The aim here is to find the biaxial strain in the (001) plane at which CaF2 (fluorite) has a band gap of 7.292 eV, within 0.010 eV. The band gap was calculated with PBEsol in Quantum ESPRESSO 7.5. Runs could be performed only at -2.4, -1.2, 0, +1.2 and +2.4 %.

Starting at +1.2 %, we obtain 7.062 eV.

This lies below the target. To learn in which direction the value changes, a second run was made at −1.2 %, giving 7.296 eV. The result falls within the tolerance, which completes the search after two runs.